To find which of 11 crystals that contain oxygen reaches a mean nearest-neighbour distance of 2.08 Å within 0.01 Å, the candidates are calculated in turn with RPBE in SIESTA.

The following table gives the mean atomic mass of every candidate, which is known in advance.

```
candidate              mean atomic mass (u)
SnSiO4 (C222_1)                       35.13
ZrHfO4 (I4_1/a)                       55.62
Zn2CdO3 (Cm)                          48.53
Ba2HfTiO6 (Fm-3m)                     59.70
Sr2Ti2Sb2OF2 (I4/mmm)                 63.17
YAlO3 (R-3c)                          32.78
HfTiO4 (C2/m)                         48.39
KLaHf2O6 (Amm2)                       63.10
RbLaSn2O6 (P4/mmm)                    55.78
Ca2InAuO4 (P4/mmm)                    56.99
ZrTi2N2O (I4mm)                       38.50
```

Among crystals that contain oxygen, a higher mean atomic mass has mostly gone with a larger mean nearest-neighbour distance in earlier results. This trend guides the choice of candidates.

For the first candidate, Ba2HfTiO6, the calculation gives 2.21 Å.

To bring the value down, the next candidate should have a lower mean atomic mass. The choice is RbLaSn2O6, at 55.78 u, which gives 2.25 Å.

The result for RbLaSn2O6 moved away from the target, against the rule of thumb, so the mean atomic mass is not all that decides the outcome. The search continues. Because the value is too high, the search turns to HfTiO4, which has a lower mean atomic mass (48.39 u). The calculation gives 1.99 Å.

The last two results, joined by a straight line, meet the target at a mean atomic mass of about 50.95 u. Of the remaining crystals, Zn2CdO3 (48.53 u) is closest. It gives 2.06 Å.

Since the value is too low, a candidate with a higher mean atomic mass is chosen next. This is ZrHfO4, whose mean atomic mass is 55.62 u, and its result is 2.07 Å.

With this result inside the tolerance, the crystal is identified, and the workflow stops after five runs.